Locating a chosen effective electron mass within crystals that contain scandium

The aim of this search is an effective electron mass of 0.56 mₑ within 0.01 mₑ among 9 crystals that contain scandium. The effective electron mass of each candidate was calculated individually with r2SCAN in VASP 6.6.1.

Earlier calculations provide the band gap for each candidate, as listed in the following table.

| candidate | structure | band gap (eV) |
|---|---|---|
| Sc2AlAg3O6 | C2/m | 2.27 |
| YSc4Al2N7 | Cm | 0.85 |
| ScInN2 | P4/nmm | 0.89 |
| Y3Sc2GaN6 | P3m1 | 0.73 |
| YScInN3 | I4mm | 1.07 |
| Y2Sc3Al2InN8 | Pmm2 | 1.11 |
| ScBiO3 | P-3m1 | 2.17 |
| Ca2ScSbO6 | P4/mmm | 2.16 |
| Ba4Y2ScInSe10 | Cm | 1.89 |

To choose among the candidates, I relied on earlier results for crystals that contain scandium: in these, the effective electron mass is mostly larger where the band gap is larger.

For the first candidate, ScInN2, the calculation gives 0.35 mₑ. To raise the result, I turned to Sc2AlAg3O6, which has a larger band gap of 2.27 eV. Its result is 0.56 mₑ. With this result, the crystal meets the target value 0.56 mₑ, and no further candidates were needed.